### Finding a target band gap among crystals of four elements

Which of 12 crystals of four elements has a band gap of 2.7 eV, within 0.1 eV? We calculate the band gap with PBE0+D3(BJ)-ATM in the unnamed plane-wave code, one candidate at a time. Geometry: relaxed with PBEsol before the calculations shown here. Each candidate has a known mean atomic mass, as follows:

```
candidate  structure  mean atomic mass (u)
Mg4ZrGeO8        I-4                 27.79
AlGa2InO6         Cm                 37.72
YSc2In2N5       C2/m                 47.85
V2AlGaSe8         C2                 69.20
YSc2In2N5        P-1                 47.85
YSc2In2N5         P1                 47.85
KMgScN2        P-4m2                 27.27
Y2ScInN4          Cm                 49.20
ZrHfTi2S8         Pm                 51.83
Mg3HgTe3S       Pmm2                 86.05
YSc2In2N5         Cm                 47.85
ScGa2InO6         Cm                 39.52
```

For crystals of four elements, a higher mean atomic mass mostly means a smaller band gap. We use this to choose the next candidate.

1. First candidate: KMgScN2. Result: 3.2 eV.
2. Since the result is too high, we choose a crystal with a higher mean atomic mass. This is AlGa2InO6, at 37.72 u. Its result is 4.3 eV.
3. The result for AlGa2InO6 moved away from the target. This goes against the rule of thumb. So mean atomic mass is not all that counts. The search goes on. Since the result is too high, we choose a crystal with a higher mean atomic mass. This is V2AlGaSe8, at 69.20 u. Its result is 1.6 eV.
4. A straight line through the last two results reaches the target at a mean atomic mass near 56.37 u. The closest candidate still left is ZrHfTi2S8 (51.83 u), which gives 2.0 eV.
5. Too low. We move to a lower mean atomic mass and pick ScGa2InO6, whose mean atomic mass is 39.52 u. This gives 4.8 eV.
6. A straight line through the last two results puts the target at a mean atomic mass of about 48.75 u. Of the remaining candidates, Y2ScInN4 comes nearest (49.20 u). It gives 2.7 eV.

This crystal meets the target of 2.7 eV. The search ends after six runs.